Which of 13 crystals with the wurtzite structure has a band gap of 0.85 eV, within 0.10 eV? We calculate the band gap with optB86b-vdW in VASP, one candidate at a time. The mean atomic mass is already known for every candidate. Here it is:

| candidate | mean atomic mass (u) |
|---|---|
| NbN | 53 |
| MgS | 28 |
| CdSe | 96 |
| BP | 21 |
| MgO | 20 |
| ZnO | 41 |
| SnC | 65 |
| AlAs | 51 |
| LiCl | 21 |
| GaAs | 72 |
| TaN | 97 |
| ZnS | 49 |
| SiGe | 50 |

Among crystals with the wurtzite structure, a higher mean atomic mass mostly goes with a smaller band gap, according to earlier results. That helps us pick the next candidate.

We start with AlAs. The result is 1.68 eV. The result is too high. We move to a higher mean atomic mass and take GaAs (72 u). It gives 0.23 eV. A straight line through the last two results puts the target at a mean atomic mass of about 63 u. Of the crystals left, SnC comes nearest, at 65 u. It gives 0.83 eV. This is the crystal we were looking for.